Target: a mean nearest-neighbour distance of 2.376 Å for MoS2 (single layer), within 0.002 Å. To get there, the biaxial strain in its plane is changed and each run is calculated in GPAW with PBEsol. Calculations are limited to -2.4, -1.2, 0, +1.2 and +2.4 %.

Beginning with 0 %, the value comes out at 2.391 Å.

So far the value is too high. Known from physics: stretching a crystal usually moves its atoms apart. Next run uses -2.4 % and gives 2.377 Å.

Target reached, and the search ends after two runs.